# The share of Ga replaced by Al at which Li2GaRh (F-43m) reaches a given extinction coefficient at 193 nm

The question here is what share of Ga replaced by Al brings the extinction coefficient at 193 nm of Li2GaRh (F-43m) to 1.003, within 0.008. Runs with LAK in VASP 6.6.1 are used to find it. The settings covered by the runs are 0, 25, 50, 75 and 100 %. No other settings can be checked with this data.

A first run is made at 100 %. It gives 1.170.

The search started at one end of the available settings. That first value is too high, so the remaining candidates all lie on one side, and 50 % comes next. Its result is 1.139.

The result came closer to the target but did not reach it, so the search continues to 25 %. There the result is 1.129.

The direction was right, but the step was too short. The next run, at 0 %, gives 1.002.

This meets the target of 1.003 within the tolerance. The search took four runs in total.

If one interpolates between the runs, a value of exactly 1.003 corresponds to about 0.2 %.